### Tuning the band gap of TiPBr (P3m1) by number of layers

We search for the number of layers that brings the band gap of TiPBr (P3m1) to 1.057 eV, with a tolerance of 0.080 eV. Each run uses r2SCAN+D3(BJ)-ATM in the unnamed code. Only the settings 1, 2, 3 and 5 layers are available for runs.

At 3 layers, the first calculation yields 0.435 eV. The result falls short of the target. A second run at 1 layer is needed to see the trend, and it yields 1.597 eV. Between 1 layer and 3 layers the target must be reached, so 2 layers comes next. It gives 1.019 eV. The result lies within the tolerance, and the target of 1.057 eV is met after three runs.